We want the strain along [0001] under uniaxial stress at which Sc2InN3 (P-3m1) has a volume per atom of 11.59 Å³. A deviation of up to 0.01 Å³ is acceptable. The calculations use PBEsol in SIESTA. Only the settings -2, -1, 0, +1 and +2 % are available for the calculations.

At 0 %, the calculation gives 11.73 Å³. We have a value that is too high. It is known that stretching a crystal usually gives it more volume. That points the search toward −2 %. With −2 % we obtain 11.59 Å³. That is close enough to 11.59 Å³. No further run is needed.